On the pressure required for a given density of YAlO3 (cubic perovskite)

For YAlO3 (cubic perovskite), the pressure is sought at which the density comes to 5.566 g/cm³, within 0.020 g/cm³. Each run is a calculation with MACE-MPA-0+D3(BJ) in MACE 0.3.16. The set of settings at which calculations were possible is limited to 0, 5, 10 and 15 GPa.

Calculated at 0 GPa, the value is 5.438 g/cm³. Given that the present result is too low, and given that pressure raises the density, the appropriate next setting is 10 GPa. It gives 5.682 g/cm³. The last two results, joined by a straight line, indicate a setting of about 5.2 GPa. The next run uses the closest available value, 5 GPa, and gives 5.566 g/cm³. The result is therefore within the tolerance, and the search concludes.